This section finds the biaxial strain in the (001) plane giving Nb2AlCu (Pmmm) a density of 7.36 g/cm³, within 0.01 g/cm³, using PBEsol calculations in VASP 6.6.1. The data set contains runs at -0.5, 0, +0.5 and +1 % and at no other settings.

At +0.5 %, the first calculation yields 7.39 g/cm³.

Value so far: too high. Physically, stretching a crystal usually lowers its density. The search therefore moves to +1 %, with the result 7.36 g/cm³. This is within the tolerance, and the search ends.